### Finding a match in surface energy among films that contain aluminium

I wanted one of 10 films that contain aluminium with a surface energy of 1.537 J/m², within 0.030 J/m². The candidates were calculated one by one with EAM in LAMMPS 22 Jul 2025. From earlier calculations we already know the mean nearest-neighbour distance of every candidate:

| candidate | crystal structure | film | mean nearest-neighbour distance (Å) |
|---|---|---|---|
| Al3Cu(11-20) | R-3m | 4.3 Å | 2.5808 |
| TiAl2CoPt2(010) | Amm2 | 5.8 Å | 2.6517 |
| AlAg3(100) | I4/mmm | 8.0 Å | 2.8299 |
| Al4NiCu2(11-20) | R3m | 4.1 Å | 2.5809 |
| AlCoNi(11-20) | P3m1 | 3.9 Å | 2.4563 |
| Al4Ni(10-11) | R-3m | 9.8 Å | 2.6414 |
| Al2Ni(11-20) | P-3m1 | 7.0 Å | 2.4645 |
| TaAl(11-20) | WC type | 7.3 Å | 2.7362 |
| AlNi(11-20) | P3m1 | 8.2 Å | 2.4483 |
| MgAl2(0001) | CdI2 type | 7.2 Å | 2.9183 |

The earlier results for films that contain aluminium point to a trend: a larger mean nearest-neighbour distance mostly goes along with a lower surface energy. That's what guides the choice here.

The first candidate is AlCoNi(11-20), and its surface energy comes out at 2.897 J/m². Too high. Moving to a larger mean nearest-neighbour distance, the next candidate is AlAg3(100) (2.8299 Å), which gives 0.995 J/m². A straight line through the last two results puts the target at a mean nearest-neighbour distance of about 2.7234 Å. Of the candidates left, TaAl(11-20) is closest (2.7362 Å), and it gives 1.605 J/m². After three runs, I have to report that the search came up empty. The results and the search rule both point to a mean nearest-neighbour distance somewhere between 2.7362 Å and 2.8299 Å, and there's no untried candidate in that interval. TaAl(11-20)'s value of 1.605 J/m² was the nearest we got.